# Search among crystals of space group C222 for a target minimum optical phonon frequency

Among 12 crystals of space group C222, a minimum optical phonon frequency of 126 cm⁻¹ (tolerance 3 cm⁻¹) is sought. Each candidate is calculated in turn with PET-MAD-S 1.6 using UPET 0.3.1. From earlier calculations, the volume per atom values are as follows.

```
candidate  volume per atom (Å³)
Ti2TaGe6                  15.80
Nb2WGe6                   15.73
Ta2MoSi6                  13.87
TiTa2Si6                  14.10
Ti2VGe6                   15.27
Ti2WGe6                   15.40
SiGeSn2                   22.60
HfNb3Si8                  14.85
Ti2NbGe6                  15.86
V2H                        9.73
In6AsP5                   26.16
Mg3Cu5                    14.00
```

For crystals of space group C222, previous results link a larger volume per atom to a lower minimum optical phonon frequency in most cases, which informs the next choice. First calculated: V2H, at 192 cm⁻¹. The result exceeds the target. Next is a crystal with a larger volume per atom, Ti2NbGe6 (15.86 Å³), which gives 107 cm⁻¹. From the last two points, a linear estimate points to a volume per atom of roughly 14.49 Å³. HfNb3Si8, with 14.85 Å³, is the nearest candidate left. Its result is 114 cm⁻¹. A straight line through the last two results puts the target at a volume per atom of about 13.12 Å³. Of the remaining candidates, Ta2MoSi6 comes nearest, with 13.87 Å³. It gives 131 cm⁻¹. The value is above the target, so TiTa2Si6 comes next. Its volume per atom, 14.10 Å³, is larger, and its result is 128 cm⁻¹. This is the crystal sought, and the search ends.